Sn3PO4F3 (R3): finding the right biaxial strain in the (0001) plane for a target in-plane stress

So for Sn3PO4F3 (R3), we're looking for the biaxial strain in the (0001) plane where the in-plane stress comes out at 0.12 GPa, within 0.03 GPa. The runs are PET-OMat-S, done in UPET 0.3.1. The choices are -1, -0.5, +0.5 and +1 %. Those are the only settings we can run.

Let's begin at −0.5 %. We get −0.21 GPa. Right now we are too low. Here is the physics: more stretching needs more tensile stress. That points to +0.5 %. The result is 0.11 GPa. That is inside the tolerance. We end the search after two runs.